### Matching a set value of electron affinity in a screen of films with (110) faces

Among 14 films with (110) faces, one with an electron affinity of 2.840 eV, within 0.100 eV, was sought. The electron affinity was calculated for one candidate at a time with VASP at the HSE03 level. All structures had been relaxed previously, using PBEsol.

The candidates are listed below together with their band gap, taken from earlier calculations.

```json
[
  {"candidate": "TiS2(110)", "crystal structure": "I-42d", "film": "9.5 Å", "band gap (eV)": 1.9},
  {"candidate": "Pb2TeS(110)", "crystal structure": "P4/mmm", "film": "9.4 Å", "band gap (eV)": 0.5},
  {"candidate": "GaAs(110)", "crystal structure": "zinc blende", "film": "6.0 Å", "band gap (eV)": 0.6},
  {"candidate": "TiRhAs(110)", "crystal structure": "–", "film": "8 Å, As at the surface", "band gap (eV)": 0.4},
  {"candidate": "ZnSnSb2(110)", "crystal structure": "I-42d", "film": "8.9 Å", "band gap (eV)": 0.4},
  {"candidate": "HgS(110)", "crystal structure": "zinc blende", "film": "12.5 Å", "band gap (eV)": 1.0},
  {"candidate": "Li3Ag2I5(110)", "crystal structure": "–", "film": "10 Å, Ag at the surface", "band gap (eV)": 2.6},
  {"candidate": "Ti2Rh2SbAs(110)", "crystal structure": "–", "film": "8 Å, Sb at the surface", "band gap (eV)": 0.3},
  {"candidate": "SnSe(110)", "crystal structure": "rock salt", "film": "12.6 Å", "band gap (eV)": 0.6},
  {"candidate": "ZrHfO4(110)", "crystal structure": "I4_1/a", "film": "5.4 Å", "band gap (eV)": 4.1},
  {"candidate": "CaS(110)", "crystal structure": "rock salt", "film": "10.0 Å", "band gap (eV)": 2.8},
  {"candidate": "YScN2(110)", "crystal structure": "P4/mmm", "film": "11.7 Å", "band gap (eV)": 0.8},
  {"candidate": "InAs(110)", "crystal structure": "–", "film": "9 Å, As at the surface", "band gap (eV)": 1.4},
  {"candidate": "MgZnO2(110)", "crystal structure": "P4/mmm", "film": "6.4 Å", "band gap (eV)": 2.5}
]
```

Among films with (110) faces, a larger band gap has mostly been found together with a smaller electron affinity in earlier results. The choice of the next candidate is guided by this.

A first calculation for CaS(110) gave 2.003 eV. Since the last result was too low, a candidate with a smaller band gap was taken. For TiS2(110) (1.9 eV), 5.003 eV was obtained. A linear estimate from the last two results placed the target at a band gap of about 2.5 eV. The nearest candidate left was MgZnO2(110) (2.5 eV), which gave 2.798 eV. This crystal is therefore the one that was sought, and the search is ended.